Among 10 crystals that contain lanthanum, the task is to find a crystal whose shear modulus is 35.20 GPa to within 4.00 GPa. The shear modulus is calculated with MACE-MPA-0+D3(BJ), in MACE, candidate by candidate. For each candidate, the formation energy from earlier calculations is as follows.

<table>
<tr><th>candidate</th><th>formation energy (eV/atom)</th></tr>
<tr><td>LaYAl2O6 (Imm2)</td><td>-3.56</td></tr>
<tr><td>KLaC2O6 (Cm)</td><td>-2.35</td></tr>
<tr><td>LaScSi2O7 (C2)</td><td>-3.41</td></tr>
<tr><td>La2HSe2I (Pmm2)</td><td>-1.68</td></tr>
<tr><td>LaNb2AlO8 (C2)</td><td>-2.97</td></tr>
<tr><td>LaYAl2O6 (P4/mmm)</td><td>-3.52</td></tr>
<tr><td>K2LaLuTe4 (C2/m)</td><td>-1.41</td></tr>
<tr><td>LaGaBi2O6 (R3)</td><td>-2.09</td></tr>
<tr><td>La5YO9 (P3m1)</td><td>-3.68</td></tr>
<tr><td>La4Sc3InO12 (P-1)</td><td>-3.54</td></tr>
</table>

Among crystals that contain lanthanum, a higher formation energy has mostly gone with a lower shear modulus in earlier results. The choice follows this. Candidate one is La2HSe2I: 24.04 GPa. Below target. Next is LaGaBi2O6, whose formation energy is lower, at -2.09 eV/atom. It returns 34.32 GPa. The result is close enough to the target, and the search among crystals stops here.